Searching crystals that contain aluminium for a wanted effective electron mass

To find which of 15 crystals that contain aluminium has an effective electron mass of 0.17 mₑ, within 0.02 mₑ, we run GLLB-SC calculations in GPAW on one candidate at a time. The structures used here come from an earlier relaxation with PBE, a different method.

Each candidate's band gap is known from earlier calculations and is shown below.

```
candidate   structure  band gap (eV)
AlSb         wurtzite           1.84
YAl4BN6          P3m1           4.27
Al2GaInN4          Pm           2.83
AlGa2N3          P3m1           3.59
AlBiO3            R3m           5.01
Al3As2PO12         C2           7.27
Al4C3            R-3m           2.69
Mg3Al2N4         C2/c           4.78
AlGaAsP           R3m           1.93
K2AlAgCl6       Fm-3m           4.44
YScAl2O6        P-3m1           7.07
AlIn3N4            Pm           1.03
Sc2AlGaO6          Cm           6.50
AlIn2P3         I-4m2           2.21
AlBAs2            R3m           0.76
```

Earlier results for crystals that contain aluminium show that those with a larger band gap mostly have a larger effective electron mass. We use this to guide the choice. First comes YAl4BN6: 0.47 mₑ. To come down, we choose AlBAs2, whose band gap is smaller, at 0.76 eV. Its result is 0.11 mₑ. From the last two results, a linear estimate gives a band gap of about 1.35 eV. We take AlIn3N4, the nearest remaining crystal at 1.03 eV, and get 0.11 mₑ. This lies below the target. A crystal with a larger band gap comes next, namely AlSb (1.84 eV), and the result is 0.17 mₑ. This crystal meets the target within the tolerance, and the search ends after four runs.